### Screening crystals that contain caesium by band gap

This search asks which of 11 crystals that contain caesium has a band gap of 2.09 eV to within 0.30 eV. Candidates are calculated one by one with WC, using FLEUR MaX-R8.1. The crystal structures were relaxed beforehand with r2SCAN.

The known mean atomic mass of each candidate is given in the following table.

| candidate | mean atomic mass (u) |
|---|---|
| Cs3CuO (P6_3/mmc) | 96 |
| CsGeI2Br (P4/mmm) | 108 |
| Cs2SnBr6 (Fm-3m) | 96 |
| CsCaBr3 (cubic perovskite) | 83 |
| Cs2PdI6 (I4/mmm) | 126 |
| CsSnBr3 (cubic perovskite) | 98 |
| CsMgF3 (cubic perovskite) | 43 |
| CsPbI2Br (P4/mmm) | 135 |
| CsAu3Se2 (P-3m1) | 147 |
| CsCaF3 (cubic perovskite) | 46 |
| Cs3TeF (Pm-3m) | 109 |

For crystals that contain caesium, earlier results suggest that as the mean atomic mass rises, the band gap tends to fall. That helps in choosing which candidate to try.

Our first choice is CsCaBr3, with a result of 4.33 eV. Since the value is too high, we move to Cs3TeF, which has a higher mean atomic mass (109 u). The result is 2.09 eV. This crystal is the one we were looking for.